# Finding the thickness of a film with (0001) faces that gives SiO2 (P3_221) a chosen band gap

For SiO2 (P3_221), the task is to find the thickness of a film with (0001) faces at which the band gap equals 3.65 eV to within 0.01 eV. The runs below are PBE calculations done in GPAW. Calculations are available at 5.5, 7.4, 9.2 and 11 Å and at no other settings.

We start at 11 Å. This gives 3.70 eV. The first run used a setting at one end of the range, and its value came out too high. Only settings on one side remain, so the next run uses 7.4 Å. It gives 3.57 eV. The target is bracketed by the runs at 7.4 Å and 11 Å. A run at 9.2 Å, in between, gives 3.65 eV. This is within the tolerance, so the search ends after three runs.